The biaxial strain in the (001) plane at which the mean nearest-neighbour distance of LaYCo4P4 (C2/m) attains 2.3881 Å, within 0.0009 Å, was located by means of PBE calculations in GPAW 26.7.0. Runs are available at -2, -1, 0, +1 and +2 % and at no other settings.

At +1 %, the initial run gave a value of 2.3971 Å.

It is known that stretching a crystal usually moves its atoms apart. With the current value too high, the search moved to -1 %, where the result was 2.3877 Å. With this value inside the tolerance, the search was concluded.